The formation energy of crystals that contain copper: finding a match to a target

The target is a formation energy of 0.1410 eV/atom, within 0.0300 eV/atom, among 16 crystals that contain copper. Each candidate is calculated separately with r2SCAN in VASP.

Known values of mean nearest-neighbour distance from earlier calculations:

```
candidate,structure,mean nearest-neighbour distance (Å)
Ti2Cu3Ag,P3m1,2.6555
TiCu2HgS4,I-42m,2.3300
Ti3Cu5IrW,Amm2,2.5758
ZrZnCu2Se4,I-4,2.4479
CuAgHgGeS4,Ama2,2.3128
CdCuAgSiTe4,I-4,2.6197
CuGeSbSe,R3m,2.4442
GaCuO2,R-3m,1.8898
VCu3S4,I-42m,2.2253
Ti2Cu5AgMo2,P4mm,2.5877
Al2CuAgTe4,Aem2,2.6038
ZnCu2PbS4,I-4,2.3349
ZnCu2GeS4,P1,2.2639
CaCu2GeTe4,I-4,2.6601
CuSe,P6_3/mmc,2.3645
Cu3Au2PdSn6,R3,2.6378
```

Among crystals that contain copper, a larger mean nearest-neighbour distance mostly goes with a higher formation energy, according to earlier results. The search uses this.

The search starts with ZrZnCu2Se4: −0.7720 eV/atom.

Too low. Moving to a larger mean nearest-neighbour distance, the next candidate is Ti2Cu3Ag (2.6555 Å), which yields 0.1490 eV/atom.

That meets the target of 0.1410 eV/atom, and the search stops after two runs.